Locating the share of Li replaced by Na at which LiLuRhSb (F-43m) reaches the wanted lattice parameter c

Goal: find the share of Li replaced by Na at which the lattice parameter c of LiLuRhSb (F-43m) reaches 6.5283 Å, within 0.0090 Å. We run r2SCAN calculations in the unnamed code. The setup allows runs at 0, 33.3, 66.7 and 100 % and at no other settings.

The run at 66.7 % gives 6.6666 Å. That is too high, and one run does not show which way to go. A second run at 100 % gives 6.7125 Å. The last step goes the wrong way. We switch to 0 %, on the other side, and get 6.5299 Å. That lies close enough to 6.5283 Å, and the search ends after three runs.